Finding the pressure at which Si7GeC6 (R3m) reaches a target mean nearest-neighbour distance

Question: at which pressure does the mean nearest-neighbour distance of Si7GeC6 (R3m) reach 1.906 Å, within 0.001 Å? Calculations with r2SCAN+rVV10 in VASP answer it. Runs are possible only at 0, 1, 2 and 4 GPa.

The first run, at 0 GPa, gives 1.919 Å. The current result is too high. It is known that pressure usually brings the atoms closer together. This points to 1 GPa, which gives 1.915 Å. A straight line through the last two runs reaches the target near 3.3 GPa. The nearest available setting is 4 GPa, which gives 1.905 Å. That is within the tolerance. The search ends after three runs.